**Finding the pressure that gives Cs2Ge2Br3Cl3 (P-4m2) the wanted lattice parameter a**

Using GPAW with PBE, I searched for the pressure at which the lattice parameter a of Cs2Ge2Br3Cl3 (P-4m2) comes to 5.3911 Å, within 0.0060 Å. For this check, the available settings are 0, 0.5, 1, 1.5 and 2 GPa, so the answer has to come from one of those.

First run at 0 GPa: 5.4906 Å.

Pressure usually shortens the lattice parameters. Given that the value is too high, 1 GPa is the sensible next setting, and it gives 5.4237 Å.

Drawing a straight line through the last two results puts the target near 1.49 GPa. I ran the nearest setting, 1.5 GPa, and got 5.3941 Å.

That meets the target of 5.3911 Å within the tolerance. The search is finished.